Which of 8 crystals that contain copper has a Debye temperature of 432.29 K, within 10.00 K? The Debye temperature is calculated with PBEsol in VASP 6.6.1, one candidate at a time. For each candidate, the volume per atom is known from earlier calculations:

| candidate | volume per atom (Å³) |
|---|---|
| CoCu (NiAs type) | 10.870 |
| YIn2Cu3O6 (C2/m) | 14.181 |
| CoCu (P-3m1) | 10.866 |
| TlCuSe2 (I-42d) | 25.169 |
| CuAuO (Cmme) | 14.806 |
| Ni7Cu (Fm-3m) | 10.478 |
| TiAlCuW (F-43m) | 14.441 |
| NiCu (R-3m) | 10.769 |

Earlier data on crystals that contain copper show that the Debye temperature is mostly lower where the volume per atom is larger. This holds for crystals that contain copper and directs the search. The first candidate is TiAlCuW, with a Debye temperature of 293.74 K. The target lies above this value, so Ni7Cu, at a smaller volume per atom of 10.478 Å³, is calculated next: 487.12 K. A straight line through the last two points suggests a volume per atom of about 11.602 Å³, so CoCu (NiAs type), with 10.870 Å³, is next. It gives 426.49 K. This is the crystal sought. The search took three runs.